Target: density of 6.56 g/cm³ for CuSe (P4/nmm), within 0.01 g/cm³. Setting to vary: biaxial strain in the (001) plane. Calculations with LDA in CP2K 2026.2. Settings are limited to 0, +0.8, +1.6 and +2.4 %. Other values cannot be run.

First calculation at +1.6 % gives 6.49 g/cm³.

Value too low at this point. Stretching a crystal usually lowers its density, so we try +0.8 % next. The run gives 6.55 g/cm³. Close enough to 6.56 g/cm³. Search done after two runs.